### Locating the share of Cs replaced by K at which Cs3ScV2O8 (P-3m1) attains a given volume per atom

The task is to find the share of Cs replaced by K that brings the volume per atom of Cs3ScV2O8 (P-3m1) to 17.0 Å³ within 0.1 Å³. To this end, calculations were performed with CHGNet 0.3.0 in the chgnet package. It should be noted that results can be obtained only at 0, 33.3, 66.7 and 100 %.

The initial run was made at 33.3 % and produced 18.0 Å³. This value is too high, and a single run does not show in which direction to proceed. A second run was therefore made at 0 %, giving 18.8 Å³. On a straight-line estimate through the last two results, the target lies at about 75 %. The next run was therefore made at 66.7 %, the nearest possible setting, and gave 17.0 Å³. This value agrees with the target of 17.0 Å³ within the tolerance, and the search ends here.